Finding the biaxial strain in the (0001) plane that gives MgZnSn2O6 (R3) a chosen minimum direct gap

This search looks for the biaxial strain in the (0001) plane that gives MgZnSn2O6 (R3) a minimum direct gap of 2.186 eV ± 0.020 eV. The runs are made with PBEsol in VASP. The available settings are limited to -2.4, -1.2, 0, +1.2 and +2.4 %.

The first run is at 0 % and gives 2.034 eV. The result lies below the target. The direction is not yet known from a single run. A second run at -1.2 % gives 2.121 eV. By a straight line through the last two results, the target lies at about -2.1 %. The nearest setting available is -2.4 %. There the result is 2.186 eV. This matches the target of 2.186 eV within the tolerance. The search stops here.